Calculations with revTPSS in VASP 6.6.1 are used to determine the pressure at which the mean nearest-neighbour distance of TaC (rock salt) equals 2.2103 Å, within a tolerance of 0.0008 Å. Each run must use one of the following settings: 0, 2, 4, 6 and 8 GPa.

The first run, at 0 GPa, gives 2.2269 Å.

The value obtained so far is too high. Since pressure usually brings the atoms closer together, the next run uses 4 GPa, which gives 2.2184 Å.

The last two runs suggest, by a linear estimate, a setting of about 7.8 GPa. The closest one available is 8 GPa, and it yields 2.2102 Å.

This agrees with the target of 2.2103 Å within the tolerance, which concludes the search after three runs.